The band gap of crystals of space group I-4 and the choice of a candidate

Here the task is to find, among 9 crystals of space group I-4, a crystal with a band gap of 5.1 eV, within 0.1 eV. The band gap is calculated in VASP 6.6.1 with mBJ, candidate by candidate. The structures entering these calculations are those obtained earlier by relaxation with PBE.

Below, each candidate is listed with its mean atomic mass, which is already known.

| candidate | mean atomic mass (u) |
|---|---|
| LaLuNb2O8 | 52.3 |
| Hf2SiGeO8 | 48.8 |
| Zr2SiGeO8 | 34.3 |
| LaScNb2O8 | 41.5 |
| InTlCu2S4 | 71.8 |
| ZrHfTi2O8 | 41.1 |
| LiCdAsO4 | 36.9 |
| Ga5As4P | 67.9 |
| GaInAg2S4 | 66.1 |

Earlier results for crystals of space group I-4 show that those with a higher mean atomic mass mostly have a smaller band gap. This relation guides the choice among the candidates.

First, InTlCu2S4 is calculated. Its band gap comes out as 0.0 eV. The value falls short of the target, so the search moves to a lower mean atomic mass, taking Zr2SiGeO8 (34.3 u). Its result is 5.1 eV. With this result the search is complete after two runs, and this crystal is the one sought.